We ask what biaxial strain in the (0001) plane brings the in-plane stress of SiGe3Sn2 (P3m1) to -1.3 GPa, allowing a deviation of 0.2 GPa. The answer is sought through calculations with PET-OMAD-S in UPET. Only the settings -1.5, -0.75, +0.75 and +1.5 % are open to calculation, which means that the value in question has to be located within this fixed set.

Starting at +1.5 %, one obtains 1.7 GPa. It is known that more stretching needs more tensile stress. With the current value too high, this fixes the side on which the search must continue, and the run with +0.75 % returned 0.9 GPa. The last two runs, joined by a straight line, suggest that the target is reached at about -1.31 %. We therefore take -1.5 %, the nearest setting, and obtain -1.9 GPa. Taking the last two results as lying on a straight line gives an estimate of about -1.02 % for the target. The closest setting available is -0.75 %, where the calculation gives -0.9 GPa. Although the results for -1.5 % and -0.75 %, which are neighbours among the available settings, bracket -1.3 GPa, neither falls within the tolerance, and the search closes without success. The closer result belongs to -0.75 %, at -0.9 GPa, and a linear interpolation places the target at roughly -1.05 %.